For ZrSnSe3S (P3m1), the volume per atom is to be brought to 24.47 Å³, within 0.05 Å³, by varying the biaxial strain in the (0001) plane. Calculations with LDA in SIESTA supply the values. The accessible settings are limited to -1, 0, +1 and +2 %.

The first run, at -1 %, gives 23.51 Å³. It is established that stretching a crystal usually gives it more volume. With the value so far too low, the search continues at 0 %. The result is 23.81 Å³. By a linear estimate from the two most recent runs, the target lies at about +2.2 %. At +2 %, the nearest available setting, the result is 24.44 Å³. This is within the tolerance, and the search ends.